For LiCdAs (half-Heusler), we look for the share of Cd replaced by Zn at which the transverse speed of sound comes to 2.624 km/s within 0.030 km/s. All runs use PBE and are done in VASP. Runs can be done at 25, 50, 75 and 100 %, but not at any setting in between or beyond.

The first run, at 100 %, gives 2.965 km/s. The value from the first run, taken at one end of the settings, is too high. Settings on one side are all that is left to try. Next comes 75 %, giving 2.785 km/s. Drawing a straight line through the last two points puts the target near 53 %, so we run at 50 %, the closest setting available, and get 2.631 km/s. That meets the target of 2.624 km/s. The search is complete after three runs.